**Screening crystals of space group Pmma for a target mean nearest-neighbour distance**

Which of 9 crystals of space group Pmma has a mean nearest-neighbour distance of 2.693 Å, to within 0.030 Å? To answer this, the mean nearest-neighbour distance is calculated for one candidate at a time, with LAK in VASP.

The mean atomic mass of each candidate is known already. The values are these:

| candidate | mean atomic mass (u) |
|---|---|
| SiGe | 50.36 |
| LaHfNO2 | 72.68 |
| LaTiNO2 | 46.56 |
| PtMo | 145.52 |
| PtW | 189.46 |
| SiSn | 73.40 |
| SiC | 20.05 |
| LaZrNO2 | 55.23 |
| VPt | 123.01 |

Earlier results for crystals of space group Pmma show that those with a higher mean atomic mass mostly have a larger mean nearest-neighbour distance. This guides the choice of the next candidate.

Starting with PtW, we obtain a mean nearest-neighbour distance of 2.754 Å. The result is above the target. We therefore move to a lower mean atomic mass and take PtMo (145.52 u), which gives 2.757 Å. The result for PtMo runs against the expected tendency and moves away from the target. Other things besides mean atomic mass must play a part, so the search continues. As the result lies above the target, the next choice is VPt, with a lower mean atomic mass of 123.01 u. It gives 2.686 Å. That matches the target, 2.693 Å, and the search ends here.